Calculations with WC in SIESTA are used to find the biaxial strain in its plane at which CdI2 (single layer) has a film height of 3.42 Å, within 0.01 Å. Calculations can be carried out at 0, +0.75, +1.5 and +2.25 % and at no other settings.

The search is started at +1.5 %, where 3.39 Å is obtained. A second run at 0 % is needed, because the first value is too low and one run gives no direction. It yields 3.44 Å. The last two runs, joined by a straight line, point to about +0.60 %. The nearest setting that can be used is +0.75 %, where 3.41 Å is found. This is within the tolerance, and the search ends after three runs.